A series of PW91 calculations in GPAW was undertaken to establish the biaxial strain in the (010) plane at which the minimum direct gap of NaHO (P2_1/m) lies within 0.010 eV of 3.098 eV. All calculations start from structures that had previously been relaxed with PBEsol. It should be noted that results can be obtained only at 0, +0.75, +1.5 and +2.25 %.

The initial run was made at 0 % and produced 3.195 eV. The first run used the setting at one end of the range, and its value came out too high. That leaves only the settings on one side, so +1.5 % is tried next. It gives 3.068 eV.

The target lies between the results at 0 % and +1.5 %, so the next run was made at +0.75 %, which lies between them. It gave 3.130 eV. The available settings do not permit a result within the tolerance. The results for +0.75 % and +1.5 %, which are adjacent, bracket the target of 3.098 eV without either falling inside the tolerance. The setting +1.5 % comes nearest, with 3.068 eV, and linear interpolation gives an estimate of about +1.14 % for the target.